We look for the strain along [100] under uniaxial stress that gives Ba3Ti3O8 (C2/m) a density of 5.67 g/cm³, within 0.01 g/cm³, using PET-OMat-S calculations in UPET. Keep in mind that calculations are possible at -2, -1, 0, +1 and +2 % only.

At +1 %, the first run gives 5.61 g/cm³. So far the result is too low, and it is known that stretching a crystal usually lowers its density. The search therefore continues with 0 % and obtains 5.64 g/cm³. Next, a linear estimate from the last two runs gives about -1.0 %, so the run is made at -1 %. It gives 5.67 g/cm³. This result lies within the tolerance, and the search ends here.

All the runs from this section are collected in the following table, in the order they were carried out.

\begin{tabular}{lr}
\hline
strain (\%) & density (g/cm³) \\
\hline
1 & 5.61 \\
0 & 5.64 \\
-1 & 5.67 \\
\hline
\end{tabular}